**Finding the strain along [110] under uniaxial stress that gives BaSrTi2O6 (P4/mmm) the wanted mean nearest-neighbour distance**

Goal: find the strain along [110] under uniaxial stress at which BaSrTi2O6 (P4/mmm) has a mean nearest-neighbour distance of 2.1536 Å, give or take 0.0020 Å. Method: MACE-MPA-0 in MACE 0.3.16. The runs are limited to the following settings: -1, 0, +1 and +2 %.

Starting point 0 %, result 2.1568 Å. Stretching a crystal usually moves its atoms apart. Given that the value is too high, -1 % is the sensible next setting, and it gives 2.1488 Å. Neither -1 % nor 0 % gets within the tolerance, although the target of 2.1536 Å lies between their results and the two settings are neighbours. Closest result: 2.1568 Å, from 0 %. By linear interpolation the target corresponds to about -0.4 %.